Target: volume per atom of TiMo7 (C2/m) at 15.645 Å³ ± 0.008 Å³. Variable: strain along [001] under uniaxial stress. Method r2SCAN, program VASP 6.6.1. Runs are available only at -3, -2, -1 and 0 %.

First run at -1 % gives 15.601 Å³. 0 % was chosen next because stretching a crystal usually gives it more volume and the value so far is too low. It gives 15.650 Å³. That meets the tolerance. No further runs needed.